Calculations with PBE in SIESTA 5.4.2 are used to find, among 15 crystals that contain ruthenium, a crystal with a net spin moment per atom of 0.710 μB, within 0.030 μB. The candidates are treated one at a time. Earlier calculations provide the mean nearest-neighbour distance for every candidate. These values are collected below.

```
candidate	structure	mean nearest-neighbour distance (Å)
Sr2ZrRuO6	P4/mbm	2.1555
Ag2Ru	antifluorite	2.6957
SrRuO3	P4/mbm	2.1198
CoRu	CsCl type	2.5374
Na4RuO4	I4/m	2.0921
NiPtRhRu	Pmmm	2.6742
Ba4TiRuSn2O12	I4/mmm	2.1947
Sr2RuSnO6	P4/mbm	2.1523
Ba3Ru2O7	I4/mmm	2.2167
Ca2RuO4	I4/mmm	2.0468
Co2IrRu	C2/m	2.5901
SrCaTiRuO6	Pmmm	2.1061
Hf2RuSiN4	Pmmm	2.0907
Co2Cu2Ru	I4/mmm	2.4937
Co2Ir2Ru	I4/mmm	2.5718
```

As earlier results for crystals that contain ruthenium show, those with a larger mean nearest-neighbour distance mostly have a larger net spin moment per atom as well, and this relationship informs the order in which candidates are examined.

For Sr2ZrRuO6, the first crystal considered, the net spin moment per atom comes out as 0.190 μB.

The result is below the target, which points to a crystal with a larger mean nearest-neighbour distance. For Co2IrRu, with a mean nearest-neighbour distance of 2.5901 Å, the value obtained is 0.725 μB.

The result matches the target of 0.710 μB within the tolerance, so this crystal is identified as the one sought.